Matching a target formation energy within crystals that contain lead

The task is to find, among 8 crystals that contain lead, one with a formation energy of -0.6876 eV/atom, to within 0.0200 eV/atom. Each candidate needs its own rVV10 calculation in the unnamed code. For each candidate you already know the mean atomic mass, as listed here.

| candidate | mean atomic mass (u) |
|---|---|
| Si2Pb2Te3Se3 (Cm) | 109 |
| ZnPbTe2 (P6_3mc) | 132 |
| ZnPbS2 (P6_3mc) | 84 |
| ZnPbSe2 (P6_3mc) | 108 |
| ZnPbO2 (Pmma) | 76 |
| GePb3Se4 (R-3m) | 126 |
| GePbSe2 (Pmc2_1) | 109 |
| SiPb3C2 (P3m1) | 112 |

Among crystals that contain lead, those with a higher mean atomic mass mostly have a higher formation energy in earlier results, and this guides our choice.

First you compute ZnPbTe2 and get -0.3141 eV/atom. That is too high, so the next candidate has a lower mean atomic mass: SiPb3C2, with 112 u. It gives 0.5838 eV/atom. SiPb3C2 goes against the rule of thumb and takes the value further from the target. Clearly the mean atomic mass alone does not decide, and you carry on. To bring the value down, you take ZnPbO2, with a lower mean atomic mass (76 u), and obtain -1.1809 eV/atom. The last two points suggest, on a straight line, a mean atomic mass of roughly 86 u. Among the remaining crystals ZnPbS2 is closest, at 84 u. Its result is -0.6814 eV/atom. The value is close enough to -0.6876 eV/atom, so this crystal is the answer.